For VC (rock salt), the pressure is sought at which the density equals 6.059 g/cm³ within a tolerance of 0.010 g/cm³. The density is calculated with PBEsol using VASP. Calculations are available only at 0, 3, 6 and 12 GPa.

Initially, a run is made at 0 GPa. It returns 5.982 g/cm³. So far the result is too low. It is known that pressure raises the density. The search therefore moves to 6 GPa, and the result there is 6.088 g/cm³. A straight line through the two most recent results suggests the target near 4.4 GPa. The closest available setting is at 3 GPa, and there the value is 6.036 g/cm³. Although 6.059 g/cm³ lies between the results for 3 GPa and 6 GPa, which are adjacent among the available settings, both results lie outside the tolerance. The best available setting is therefore 3 GPa, with 6.036 g/cm³. Linear interpolation between the two gives approximately 4.3 GPa as the point where the target would be met.